The aim was to find the pressure for which the density of Os (hcp) equals 23.08 g/cm³ within 0.02 g/cm³. All runs used PBEsol in ABINIT. Calculations are available only at the following settings: 0, 2.5, 5 and 7.5 GPa.

At 5 GPa, the calculation gives 23.03 g/cm³. Because pressure raises the density, a value that is too low indicates on which side the target lies. The next run was therefore made at 7.5 GPa and yielded 23.15 g/cm³. Although the target of 23.08 g/cm³ is bracketed by the results at the adjacent settings 5 GPa and 7.5 GPa, neither result lies within the tolerance. Of the two, 5 GPa comes closest, giving 23.03 g/cm³. Interpolating linearly between them places the target near 6.0 GPa.